The aim is to find, among 12 crystals of three elements, one with a Fermi velocity of 2.82 ×10⁵ m/s, within 0.08 ×10⁵ m/s. Candidates are calculated one by one with PBEsol in GPAW. For each candidate, the mean nearest-neighbour distance from earlier calculations is as follows:

| candidate | structure | mean nearest-neighbour distance (Å) |
|---|---|---|
| Ca2GeSn | Amm2 | 2.93 |
| Co2CuSn | Heusler | 2.54 |
| VCd2Ge | P4/mmm | 2.78 |
| Ni2RuSn | Heusler | 2.58 |
| CoCuW2 | P4/mmm | 2.62 |
| NiPtMo | Imm2 | 2.62 |
| AlWAs | I4mm | 2.66 |
| Mn2SeS | P-6m2 | 2.48 |
| CoNiPt2 | Cm | 2.57 |
| BaPtPb | P-6m2 | 3.02 |
| AlCo2W | P4/mmm | 2.48 |
| BaInPt | P-6m2 | 2.97 |

In earlier results for crystals of three elements, those with a larger mean nearest-neighbour distance mostly have a higher Fermi velocity. The choice of candidate follows this trend. The search starts with NiPtMo, which gives 4.21 ×10⁵ m/s. This is too high, so the next candidate has a smaller mean nearest-neighbour distance: Mn2SeS, at 2.48 Å. It gives 2.85 ×10⁵ m/s. With this result, the crystal sought is found after two runs.